# Choosing the biaxial strain in its plane at which ZrTe2 (single layer) attains a required maximum zone-centre phonon frequency without LO shift

We want the biaxial strain in its plane at which ZrTe2 (single layer) has a maximum zone-centre phonon frequency without LO shift of 221.86 cm⁻¹, within 0.40 cm⁻¹. To find it, runs are made with PBEsol in GPAW 26.7.0. The choice of settings is limited to -1.5, -0.75, 0, +0.75 and +1.5 %, and no further values can be calculated.

The first run, at 0 %, gives 218.02 cm⁻¹. This is below the target. With only one result, the direction is not yet known, so a second run at -1.5 % is needed. It yields 222.64 cm⁻¹.

Between -1.5 % and 0 % the value passes through the target. A run at -0.75 %, within that range, gives 220.44 cm⁻¹. No available setting meets the tolerance. The neighbouring settings -1.5 % and -0.75 % give results on either side of 221.86 cm⁻¹, and the closest is -1.5 %, at 222.64 cm⁻¹. Interpolating linearly between them, the target would be reached at roughly -1.23 %.